At which biaxial strain in the (0001) plane does the in-plane stress of NaNbO3 (R-3) come to -2.860 GPa, within 0.600 GPa? We determine this with PBEsol in the unnamed code. Only the settings -2, -1, +1 and +2 % are open to calculation.

We start at +2 % and obtain 5.431 GPa. So far the result is too high, and more stretching needs more tensile stress. The search therefore continues with +1 % and obtains 2.792 GPa. A straight line through the last two runs reaches the target at about -1.1 %. The nearest available setting is -1 %, and it gives -2.911 GPa. This is close enough to the target of -2.860 GPa, which ends the search after three runs.